**Search for a target density among crystals of space group P3m1 that contain sulfur**

Calculations with AM05+U in VASP 6.6.1 are used to identify, among 8 crystals of space group P3m1 that contain sulfur, a crystal with a density of 3.425 g/cm³, within 0.060 g/cm³. Candidates are taken one at a time. For each candidate, the mean atomic mass is known in advance. The values are:

```
candidate	mean atomic mass (u)
MgZn3Se2S2	55
Zn3HgSe2S2	77
Zn2CdS3	57
Zn2Pb2SeS3	90
Zn3CdSe2S2	66
Zn2Hg2SeS3	88
Zn2Cd2SeS3	66
Mg2Zn2SeS3	44
```

Previous results for crystals of space group P3m1 that contain sulfur show mean atomic mass and density rising together in most cases, those with a higher mean atomic mass having a higher density. This was used to direct the search. MgZn3Se2S2 is calculated first and gives 4.280 g/cm³. This result is too high, so a crystal with a lower mean atomic mass is taken next: Mg2Zn2SeS3, with 44 u. It gives 3.437 g/cm³. As the result lies within the tolerance, the search ended with this crystal.